The pressure at which the minimum direct gap of Zr3Hf2O10 (R-3m) reaches 3.758 eV, within 0.007 eV, is determined from PBE calculations performed with Quantum ESPRESSO. Only the settings 0, 2.5, 5, 7.5 and 10 GPa were accessible to the calculations.

At 10 GPa, a value of 3.858 eV is obtained. The value from the first run at an extreme setting was found to be too high, which left settings on one side only. 7.5 GPa was taken next and gave 3.827 eV.

A straight line through the last two runs reaches the target at about 1.9 GPa. The nearest available setting, 2.5 GPa, gives 3.760 eV. The tolerance is therefore satisfied, and the search was completed after three runs.

The runs are summarized below in chronological order.

```
pressure (GPa)  minimum direct gap (eV)
10                                3.858
7.5                               3.827
2.5                               3.760
```